Question: at which biaxial strain in the (001) plane does the strain normal to the plane of TaNbIr2 (P4/mmm) reach 0.651 %, within 0.100 %? The answer is obtained from MACE-MPA-0 calculations in MACE. Calculations are available only at -1.6, -0.8, +0.8 and +1.6 %.

An initial calculation at -1.6 % gives 1.264 %. The result is too high. The next setting, +0.8 %, was taken on the side indicated by the fact that a crystal that is stretched in a plane usually gets thinner across it. It gave -0.560 %. A straight line through the last two runs reaches the target at about -0.79 %. The nearest available setting is -0.8 %, which gives 0.607 %. This meets the target within the tolerance. No further runs were made.